# Hunting for a particular minimum direct gap among crystals that contain strontium

We look for a crystal with a minimum direct gap of 4.116 eV, within 0.080 eV, among 10 crystals that contain strontium, calculating one candidate after another with PBEsol in ABINIT 10.8.3. Earlier calculations already give the formation energy of each candidate, as the table below shows.

| candidate | structure | formation energy (eV/atom) |
|---|---|---|
| SrMg2N2 | P4mm | -0.71 |
| SrHfO3 | R-3c | -3.46 |
| Sr2LaTaO6 | R-3 | -3.17 |
| Sr2ZrTiO6 | Fm-3m | -3.30 |
| SrTiO3 | R-3c | -3.27 |
| Sr2ZrTiO6 | I4/m | -3.32 |
| SrTi2PbO6 | Fm-3m | -2.82 |
| SrZrO3 | R-3c | -3.38 |
| SrZrO3 | Pnma | -3.39 |
| SrNb2Pb3O9 | P-3m1 | -2.13 |

Earlier results for crystals that contain strontium show that those with a higher formation energy mostly have a smaller minimum direct gap, which helps to guide the choice.

First up is Sr2ZrTiO6 (Fm-3m): its minimum direct gap comes out at 2.453 eV. The result falls short, pointing to a crystal with a lower formation energy. We take SrHfO3, at -3.46 eV/atom, and obtain 4.165 eV. That settles it: this is the crystal that meets the target of 4.116 eV.